### A search among films with (100) faces for a chosen minimum direct gap

Among 11 films with (100) faces, I looked for one with a minimum direct gap of 1.423 eV, within 0.100 eV, calculating the minimum direct gap with PBE in VASP for one candidate at a time.

The following table gives the mean nearest-neighbour distance of the candidates, taken from earlier calculations.

| candidate | crystal structure | film | mean nearest-neighbour distance (Å) |
|---|---|---|---|
| ZrTiO4(100) | P-42_1m | 4.8 Å | 1.8720 |
| Ga2In3As4P(100) | Imm2 | 4.2 Å | 2.5008 |
| GaIn4As5(100) | Imm2 | 6.5 Å | 2.5991 |
| SnO2(100) | Pbcn | 7.2 Å | 2.0306 |
| LaNbSi2O8(100) | I-4m2 | 7.0 Å | 1.7388 |
| LiC(100) | Immm | 10.9 Å | 1.7180 |
| GaIn2Sb2As(100) | Imm2 | 8.9 Å | 2.6245 |
| Sc5GaN6(100) | C2/m | 20.3 Å | 2.2017 |
| AlIn4P5(100) | Imm2 | 8.3 Å | 2.4781 |
| ZnHg4Te5(100) | I-4m2 | 9.3 Å | 2.7623 |
| Zn4CdTe4S(100) | Imm2 | 8.7 Å | 2.5293 |

The search was guided by a trend seen in earlier results for films with (100) faces, namely that a larger mean nearest-neighbour distance mostly comes with a smaller minimum direct gap.

For LiC(100), the first candidate, the result was 3.452 eV. The result being too high, the next candidate was AlIn4P5(100), which has a larger mean nearest-neighbour distance (2.4781 Å). It gave 1.408 eV. This is the crystal sought. The search took two runs in total.